**Screening crystals of the CsCl type for a chosen Young's modulus**

Which of 9 crystals of the CsCl type has a Young's modulus of 279 GPa, within 10 GPa? We calculate the Young's modulus one candidate at a time with LDA in GPAW.

We already have the volume per atom of every candidate from earlier calculations. The table shows them.

\begin{tabular}{lr}
\hline
candidate & volume per atom (Å³) \\
\hline
RuSi & 12.160 \\
LaIn & 28.539 \\
CaIn & 26.025 \\
ScZn & 17.246 \\
AlRh & 12.932 \\
LuZn & 19.277 \\
VMn & 11.136 \\
ZrRu & 16.420 \\
HfPt & 17.424 \\
\hline
\end{tabular}

In crystals of the CsCl type, a lower Young's modulus mostly goes with a larger volume per atom, according to earlier results. This guides the search.

For ScZn, the first candidate, the Young's modulus is 125 GPa. Since the result is too low, the next candidate has a smaller volume per atom: VMn, at 11.136 Å³, giving 339 GPa. From the last two results, a straight line gives about 12.849 Å³ for the volume per atom. We take AlRh (12.932 Å³) and get 259 GPa. The linear estimate is a volume per atom of about 12.483 Å³. The closest remaining candidate is RuSi, at 12.160 Å³, which gives 318 GPa. Across four runs, the search did not reach its goal. The data and the guiding rule place the wanted volume per atom between 12.160 Å³ and 12.932 Å³. There is no untried candidate in that interval. The nearest value was 259 GPa, for AlRh.